# MoS2 (P6_3/mmc): finding the biaxial strain in the (11-20) plane that gives the wanted density

We want the density of MoS2 (P6_3/mmc) to be 5.289 g/cm³, give or take 0.020 g/cm³. The setting we change is the biaxial strain in the (11-20) plane. Each run is an LDA calculation in CP2K. The calculations can be done at -1, 0, +1 and +2 %. No other settings are available.

First run: at +1 %, we get 5.145 g/cm³. The last value was too low. Since stretching a crystal usually lowers its density, the right move is toward 0 %. The result there is 5.233 g/cm³. Draw a straight line through the last two results. It hits the target near -0.6 %. We run at -1 %, the closest setting we have, and get 5.321 g/cm³. The settings -1 % and 0 % are neighbours, and the target of 5.289 g/cm³ lies between their results. Neither result is within the tolerance, though. The closest is -1 %, with 5.321 g/cm³. A straight line between the two results reaches the target at about -0.6 %.